We want a mean nearest-neighbour distance of 1.779 Å for ZnSiN2 (R3m), within 0.001 Å. The setting to change is the biaxial strain in the (11-20) plane. All runs are PBEsol calculations in VASP 6.6.1. We can only run the calculation at 0, +1.5, +3 and +4.5 %. No other settings are available.

Our first calculation is at +4.5 %. It yields 1.796 Å.

From physics we know that stretching a crystal usually moves its atoms apart. The current value is too high, so we move to +1.5 %. The result is 1.785 Å.

Fit a straight line to the last two points. It predicts the target at about −0.1 %. So we try 0 %, which gives 1.779 Å.

It is within the tolerance. So three runs were enough to reach the target.

The following table collects the runs described above. The first run made is at the top.

```
strain (%),mean nearest-neighbour distance (Å)
4.5,1.796
1.5,1.785
0,1.779
```